The question is which of 12 crystals of space group I-4 reaches an elastic constant C13 of 34.67 GPa within 2.00 GPa. Each candidate gets its own PET-OMAD-S calculation in UPET 0.3.1. From earlier calculations I already have the volume per atom for every candidate, listed below.

| candidate | volume per atom (Å³) |
|---|---|
| BNO4 | 8.08 |
| Ca2TiGeAs4 | 24.62 |
| Ga2CdSe4 | 25.27 |
| Al2CdSe4 | 25.30 |
| CaMgW2S8 | 22.06 |
| LiIn2AgS4 | 23.13 |
| GaAg2BS4 | 18.26 |
| ZnAl2Te4 | 29.84 |
| In2CdSe4 | 28.21 |
| Li2CuPS4 | 18.22 |
| Ca2TiGeP4 | 22.43 |
| ZnIn2S4 | 23.44 |

For crystals of space group I-4, earlier results suggest that the elastic constant C13 is mostly lower when the volume per atom is larger. I pick the next candidate with this in mind.

1. I start with BNO4, which gives 90.30 GPa.
2. Too high, so I move to a larger volume per atom and pick ZnIn2S4 (23.44 Å³). The result is 27.10 GPa.
3. The last two results define a straight line that reaches the target at a volume per atom of about 21.60 Å³. Of the candidates not yet calculated, CaMgW2S8 (22.06 Å³) is closest, and its result is 34.53 GPa.

This crystal meets the target within the tolerance, and I stopped after three runs.